The task is to find the pressure at which the lattice parameter b of Si8Ge3C5 (Pm) reaches 2.84 Å, within 0.01 Å. Each run is a PBEsol calculation in VASP. Runs are available only at the following settings: 0, 5, 10 and 20 GPa.

The initial run is made at 0 GPa and gives 2.96 Å. 5 GPa is chosen next because the value is too high and pressure usually shortens the lattice parameters. The calculation returns 2.92 Å.

The result moved toward the target but fell short, so the next run is at 10 GPa, further on. It gives 2.88 Å. The last step went the right way but not far enough. The next run goes further, to 20 GPa, and gives 2.82 Å. Between 10 GPa and 20 GPa the result passes the target of 2.84 Å, but both values stay outside the tolerance and no further setting is available. The best result is 2.82 Å, at 20 GPa. A straight line through the two results reaches the target at about 16.7 GPa.